Among 12 crystals that contain germanium, we look for one whose volume per atom equals 32.070 Å³ to within 0.700 Å³. The volume per atom is calculated with SevenNet-l3i5+D3(BJ) in SevenNet 0.13.0, one candidate after another. We already know the mean atomic mass of all the candidates, and it is given in the following table.

| candidate | structure | mean atomic mass (u) |
|---|---|---|
| Cu2GeSnO6 | R3 | 41.44 |
| CeCuGeH | P-3m1 | 69.33 |
| GeSnBi2O7 | Imma | 65.57 |
| Zn4SiGeO8 | I-4 | 35.02 |
| Cd2GeSnO6 | R3 | 51.22 |
| HfSi2GeN4O2 | P1 | 39.53 |
| GeSnO4 | F-43m | 42.56 |
| SiGeO4 | Pmn2_1 | 27.45 |
| GeN2 | Pa-3 | 33.55 |
| SiGeO4 | P2 | 27.45 |
| GeSnBi4Te8 | Cm | 146.29 |
| Si2GeO6 | C2 | 24.98 |

Our choice is guided by earlier results for crystals that contain germanium, in which a higher mean atomic mass mostly went along with a larger volume per atom. The search opens with GeSnBi2O7, whose calculated volume per atom is 12.987 Å³. Since the value is too low, the search turns to a higher mean atomic mass, choosing GeSnBi4Te8 (146.29 u). It gives 32.328 Å³. That falls within the tolerance, so the search ends here with this crystal after two runs.